# Ti2InC (P6_3/mmc): adjusting the biaxial strain in the (11-20) plane to reach a set volume per atom

For Ti2InC (P6_3/mmc), we look for the biaxial strain in the (11-20) plane at which the volume per atom comes to 14.83 Å³, allowing a deviation of 0.03 Å³. Each run uses PBEsol in VASP. Calculations are available only at the following settings: -1.5, -0.75, 0, +0.75 and +1.5 %.

At −1.5 %, the first result is 14.34 Å³.

Physics tells us that stretching a crystal usually gives it more volume. With the current value too low, the search moves to −0.75 %, which gives 14.50 Å³.

Fitting a straight line to the last two results puts the target at roughly +0.80 %. Running at +0.75 %, the nearest setting, gives 14.85 Å³.

We have reached the target of 14.83 Å³ within the tolerance, so we stop.